# Screening crystals that contain cadmium for a chosen value of the minimum direct gap

Using MS2 in VASP, we calculate the minimum direct gap of 9 crystals that contain cadmium one at a time until one comes to 2.66 eV, within 0.10 eV. Structural relaxation was carried out earlier with PBEsol and not repeated for these calculations.

As a guide, the following table lists the mean atomic mass of each candidate, which is known beforehand.

```
candidate,structure,mean atomic mass (u)
Ca2MgCdI2N2,Cmm2,62
CdF2,fluorite,50
ZnGa4CdO8,F-43m,42
Mg4CdS5,P3m1,37
CdFe2O4,I4_1/amd,41
BaCd2P2,P-3m1,85
CdSnO3,R32,56
CdSO4,Pmn2_1,35
Zn4CdS5,P3m1,53
```

In earlier results for crystals that contain cadmium, candidates with a higher mean atomic mass have mostly had a smaller minimum direct gap, which points the search in a useful direction.

The first candidate is ZnGa4CdO8, with a minimum direct gap of 2.17 eV. The value is below the target, so we turn to a crystal with a lower mean atomic mass. For CdSO4, at 35 u, the result is 3.98 eV. A straight line through the last two results puts the target at a mean atomic mass of about 40 u. Of the candidates left, CdFe2O4 comes nearest (41 u), and it gives 1.36 eV. A linear estimate based on the last two results suggests a mean atomic mass of about 38 u. We therefore calculate Mg4CdS5, whose mean atomic mass of 37 u is the nearest remaining, and find 2.65 eV. This is the crystal we were looking for, and the search ends here.